Using VASP with r2SCAN, the density is calculated for candidates from 15 crystals that contain hafnium, one at a time, until one reaches 14.0 g/cm³ within 0.3 g/cm³.

The search is guided by the mean atomic mass, which is already known for all candidates:

| candidate | structure | mean atomic mass (u) |
|---|---|---|
| HfWB | P3m1 | 124.38 |
| HfSn3O8 | Pmmm | 55.22 |
| HfTi3N4 | Cmmm | 47.26 |
| HfZn4SnO8 | P2/m | 49.05 |
| HfTi2NbN4 | P4/mmm | 52.89 |
| Hf5SN5O | Cm | 84.21 |
| HfTiO4 | I4_1/amd | 48.39 |
| HfTi3NbN5 | I4mm | 48.50 |
| LiHf2BiO6 | Fm-3m | 66.89 |
| HfTiO4 | I-4m2 | 48.39 |
| HfVSiC | R3m | 67.38 |
| HfPbO3 | I4/m | 86.74 |
| HfZnCu2Se4 | I-42m | 85.86 |
| HfSn3S8 | R-3m | 65.92 |
| Hf3W2MoN6 | P-62m | 90.26 |

In earlier work on crystals that contain hafnium, those with a higher mean atomic mass were mostly found to have a higher density. Candidates are picked with this in mind.

A first calculation, for HfSn3S8, returns 4.6 g/cm³. Since the result is below the target, HfWB is chosen next for its higher mean atomic mass of 124.38 u. Its result is 14.1 g/cm³. This meets the target of 14.0 g/cm³ to within tolerance, and the search among the crystals ends.